Which of 11 crystals of three elements has a Debye temperature of 219.36 K, within 20.00 K? Each candidate is calculated in turn. The calculations use optB88-vdW in SIESTA 5.4.2. For each candidate, the volume per atom is known from previous calculations. The table collects these values.

```
candidate	structure	volume per atom (Å³)
Rb2Sn2O5	P4/mmm	17.121
TaNbAs2	Imm2	17.953
YAlN2	P3m1	14.469
KHgCl3	cubic perovskite	30.213
In4Sb3P	P-43m	34.005
Sc4GeTe7	P-3m1	29.929
Mg3ZnO4	Pm-3m	9.757
LaGaO3	cubic perovskite	12.060
Sr2NF	R-3m	18.899
V6NiCu	Pm-3	12.851
AlBP2	R3m	16.649
```

Earlier results for crystals of three elements show a trend. Those with a larger volume per atom mostly have a lower Debye temperature. This guides the choice. The rule applies only to crystals of three elements.

1. A first calculation for AlBP2 gives 687.30 K.
2. The result is too high. Next comes In4Sb3P, with a larger volume per atom of 34.005 Å³. Its value is 200.36 K.

This crystal is the one sought. The search ends.